The aim is to find the biaxial strain in the (0001) plane at which GaAlN2 (P3m1) has a band gap of 2.475 eV, to within 0.020 eV. The runs use PBE in VASP. The settings available for the runs are 0, +0.75, +1.5 and +2.25 %, and no others.

We start at +1.5 % and get 2.552 eV.

Since the value is too high and one run cannot tell the direction, we also run at +2.25 %. The result is 2.429 eV.

Neither +1.5 % nor +2.25 % gives a result within the tolerance, although the target of 2.475 eV lies between them and they are neighbours. The better of the two is +2.25 % with 2.429 eV. A straight line through both results crosses the target near +1.97 %.